**The lattice parameter a of MgZn3O4 (Cm) as a function of the pressure**

We seek the pressure at which MgZn3O4 (Cm) attains a lattice parameter a of 11.396 Å, within 0.010 Å, using LDA calculations in SIESTA. Calculations are, however, available only at 0, 2.5, 5 and 7.5 GPa, so the answer must be drawn from these settings alone.

We begin at 0 GPa, which gives 11.622 Å. It is known that pressure usually shortens the lattice parameters. As the result obtained so far is too high, the search moves accordingly to 5 GPa, where the value is 11.472 Å. Drawing a straight line through the two most recent results, one expects the target at roughly 7.5 GPa. At 7.5 GPa, the nearest available setting, the value is 11.391 Å. With the target met to within the tolerance, nothing further is required.